The aim is to find, among 13 crystals of three elements, one with a minimum direct gap of 2.7 eV, within 0.2 eV. Candidates are calculated one by one with PBE+D3(BJ) in VASP. Structures had been relaxed with PBE before these calculations. Each candidate's mean atomic mass, known beforehand, is given below.

| candidate | mean atomic mass (u) |
|---|---|
| K3GaTe3 (P2_1/c) | 81 |
| LuAl3O6 (R-3) | 35 |
| ZnIn2Se4 (I-42m) | 87 |
| SnSiO4 (Pmn2_1) | 35 |
| Al2AsP (R3m) | 40 |
| Ge2N2O (Imm2) | 38 |
| SnSiO4 (C222_1) | 35 |
| Zn3Cd5Te8 (Cm) | 111 |
| K5Sr2As3 (I4/mmm) | 60 |
| K4NaCl5 (C2/m) | 36 |
| AsPO5 (Cc) | 27 |
| Al3GaO6 (R-3) | 25 |
| Ga5As2P3 (R3m) | 59 |

Earlier results for crystals of three elements suggest that a higher mean atomic mass usually comes with a smaller minimum direct gap. The search uses this.

For K4NaCl5, the first candidate, the minimum direct gap comes out as 5.0 eV. Above the target. K3GaTe3 has a higher mean atomic mass, 81 u, and gives 1.7 eV. By a straight line through the two latest results, the target lies near a mean atomic mass of 67 u. K5Sr2As3, at 60 u, is nearest and gives 0.2 eV. K5Sr2As3 goes against the rule of thumb: its result lies further from the target. The mean atomic mass alone does not decide. The search goes on. Since the value is too low, Ge2N2O is tried next for its lower mean atomic mass of 38 u. It gives 2.8 eV. A match. Search finished after four runs.